Which of 14 crystals of space group Pm-3m has a volume per atom of 18.2 Å³ within 0.8 Å³? Candidates calculated in turn with SCAN using VASP.

Table of candidates with mean atomic mass, known in advance:

| candidate | mean atomic mass (u) |
|---|---|
| Ge | 73 |
| Y3PbC | 97 |
| Ti3NiSi8 | 36 |
| Sr3SbN | 80 |
| ScRh3B | 73 |
| SrB6 | 22 |
| Si | 28 |
| Sn3PbTe4 | 134 |
| GaAl3As4 | 56 |
| Ca4Te3S | 72 |
| Lu3TlC | 148 |
| La3PbC | 127 |
| Ca3SnSe | 64 |
| Ga3AlAs4 | 67 |

Previous results for crystals of space group Pm-3m: higher mean atomic mass, mostly larger volume per atom. Used to order the candidates.

Start with Ca4Te3S: 30.2 Å³. Too high, so the search moves to a lower mean atomic mass. SrB6, with 22 u, gives 10.4 Å³. From the last two results, linearly, target at mean atomic mass ≈ 42 u. Ti3NiSi8 comes closest with 36 u and gives 16.4 Å³. This is too low, so the next candidate has a higher mean atomic mass: GaAl3As4, with 56 u. It gives 18.3 Å³. This is the crystal sought. Search closed.